### Screening crystals of space group Pm-3m for a given maximum zone-centre phonon frequency without LO shift

We searched 9 crystals of space group Pm-3m for a maximum zone-centre phonon frequency without LO shift of 1289 cm⁻¹ within 20 cm⁻¹, calculating one candidate at a time with PET-OMat-S in UPET.

The table lists the volume per atom of each candidate, taken from earlier calculations.

| candidate | volume per atom (Å³) |
|---|---|
| Pb4SeS3 | 27.870 |
| CdIr3N | 14.301 |
| Ni3HgC | 11.613 |
| Ti4C3N | 10.029 |
| HgIr3N | 14.467 |
| Mg3ZnN | 15.727 |
| ZnIr3N | 13.590 |
| CeB6 | 9.996 |
| ZnMo3N | 13.735 |

The choice is guided by earlier results for crystals of space group Pm-3m: where the volume per atom is larger, the maximum zone-centre phonon frequency without LO shift is mostly lower.

First up is ZnIr3N: 285 cm⁻¹. Below the target, hence CeB6 next, whose volume per atom of 9.996 Å³ is smaller. Result: 1293 cm⁻¹. This lies close enough to the target of 1289 cm⁻¹, which makes this crystal the answer.